At which pressure does the volume per atom of BaSn2PbO6 (Pmm2) come to 14.124 Å³, within 0.070 Å³? Calculations with PBE, run in VASP, are used to settle this. Calculations are limited to a fixed set of settings, namely 0, 4, 8 and 16 GPa.

At 0 GPa, the starting point, the result is 14.521 Å³. The value obtained so far is too high. Because pressure lowers the volume per atom, the search moves to 4 GPa, which gives 14.092 Å³. Since the result falls inside the tolerance, the search is complete after two runs. An interpolation between the calculated points places the exact value of 14.124 Å³ at about 3.70 GPa.